Matching a target band gap within a set of crystals of space group P6_3mc

Here the search is over 10 crystals of space group P6_3mc for a band gap of 2.6 eV, allowing 0.1 eV. The calculations are done one at a time with mBJ in VASP. All structures used here come from an earlier relaxation with r2SCAN.

Each candidate's mean atomic mass is known beforehand and shown below.

| candidate | mean atomic mass (u) |
|---|---|
| Zn2CdSe3 | 80.01 |
| TiSiC2 | 24.99 |
| CaAlAsO | 39.50 |
| Cd3TeSe2 | 103.80 |
| Hg3TeSe2 | 147.89 |
| HgS | 116.33 |
| CaAlSbO | 51.20 |
| SrPbO3 | 68.56 |
| CaAlBiO | 73.01 |
| CaAlPO | 28.51 |

To choose the next candidate, it helps that for crystals of space group P6_3mc a higher mean atomic mass has mostly gone with a smaller band gap in earlier results.

The first candidate, CaAlPO, gives 3.3 eV.

This is too high. Going to a higher mean atomic mass leads to CaAlSbO, at 51.20 u, which gives 1.9 eV.

The linear estimate from the last two results is a mean atomic mass of roughly 39.85 u. CaAlAsO, with 39.50 u, is the closest of those left, and its result is 2.9 eV.

So the search stops here without a hit. From what we have computed and the rule we followed, the mean atomic mass of the wanted crystal should lie between 39.50 u and 51.20 u. None of the remaining untried candidates lies there, and the nearest value we found was 2.9 eV, for CaAlAsO.